We searched for the strain along a shortest lattice vector under uniaxial stress that brought the band gap of ZrSe2 (single layer) to 0.937 eV, to within 0.020 eV, using GLLB-SC calculations in GPAW. Before these calculations, the crystal structures had been relaxed with PBEsol. Only a fixed set of settings was available for the simulations: -2.4, -1.2, 0, +1.2 and +2.4 %.

Starting at 0 %, the calculation returned 1.117 eV.

The value was above the target, but one run gave no direction, so the next was made at −2.4 %, giving 0.720 eV.

A straight line through the last two runs reached the target at about −1.1 %. The nearest available setting was −1.2 %, which gave 0.925 eV.

The value was within the tolerance of the target, which ended the search after three runs.